Using VASP and LDA, the minimum direct gap of 11 crystals that contain boron is calculated one candidate at a time until a value of 0.8 eV within 0.1 eV is found. Each candidate is listed below with its known mean atomic mass.

| candidate | structure | mean atomic mass (u) |
|---|---|---|
| Al5BPN5 | P3m1 | 21 |
| CuBS2 | I-42d | 35 |
| InB3N4 | P-43m | 25 |
| Al2InBAs4 | Pm | 60 |
| AlB5N6 | Cm | 14 |
| LiBS2 | P3m1 | 20 |
| In3BN4 | P3m1 | 51 |
| AlBP2 | R3m | 25 |
| B2SbAs | Pm | 55 |
| AlBP2 | P-4m2 | 25 |
| AlB2N3 | I-4m2 | 15 |

The choice is guided by earlier results for crystals that contain boron, in which a higher mean atomic mass mostly came with a smaller minimum direct gap.

The minimum direct gap of LiBS2, taken first, comes out as 1.3 eV. With the result too high, InB3N4 is calculated next, as its mean atomic mass of 25 u is higher. The value obtained is 3.4 eV. The value obtained for InB3N4 moved in the wrong direction, so the mean atomic mass alone does not decide the outcome. Further candidates are calculated. As the last value lies above the target, B2SbAs, with a higher mean atomic mass of 55 u, follows. It yields 0.8 eV. This is the crystal that was looked for. The search is concluded after three runs.